Adjusting pressure to reach a set c-axis product of resistivity and mean free path for NbSiAs (P4/nmm)

The pressure is sought at which NbSiAs (P4/nmm) has a c-axis product of resistivity and mean free path of 57.40 ×10⁻¹⁶ Ω m² (tolerance 0.20 ×10⁻¹⁶ Ω m²). Runs are done with r2SCAN in the unnamed code. No settings other than 0, 2, 4 and 6 GPa can be run.

A first run at 0 GPa gives a value of 60.46 ×10⁻¹⁶ Ω m². Setting 4 GPa was chosen next. The first run, at the end of the available range, had given a value above the target, which leaves only settings on one side. The run with 4 GPa gives 57.31 ×10⁻¹⁶ Ω m². This is within tolerance of the target, and the search ends.